The task is to find the biaxial strain in the (001) plane at which IrSn4 (Ccce) has a strain normal to the plane of 0.6 %, to within 0.1 %. The calculations use MACE-MPA-0 in MACE 0.3.16. Only -1.5, -0.75, +0.75 and +1.5 % can be chosen as settings for a run.

At -1.5 %, the starting point, the result is 1.3 %. The current value is too high, and since a crystal that is stretched in a plane usually gets thinner across it, we choose +0.75 % for the next run. It yields -0.6 %. From the last two runs, a straight line suggests -0.67 %. We take the nearest available setting, -0.75 %, and obtain 0.6 %. The target is met at -0.75 %, where the result is 0.6 %. In all we needed three runs.

The following table summarises the runs discussed so far, from first to last.

| strain (%) | normal strain (%) |
|---|---|
| -1.5 | 1.3 |
| 0.75 | -0.6 |
| -0.75 | 0.6 |